Which strain along [010] under uniaxial stress brings the density of BaTi2PbO6 (Amm2) to 6.933 g/cm³, give or take 0.006 g/cm³? The calculations below, done with r2SCAN in VASP, settle it. As for the grid, it covers 0, +0.8, +1.6 and +2.4 % and nothing in between, since no other settings could be run.

At +2.4 %, the first calculation comes out at 6.847 g/cm³.

So far the result is too low, and stretching a crystal usually lowers its density. That points to +1.6 %, and running it gave 6.890 g/cm³.

A straight line through the last two runs reaches the target at about +0.80 %. The nearest available setting is +0.8 %, which gives 6.932 g/cm³.

Close enough: the result is within tolerance, and three runs were needed in total.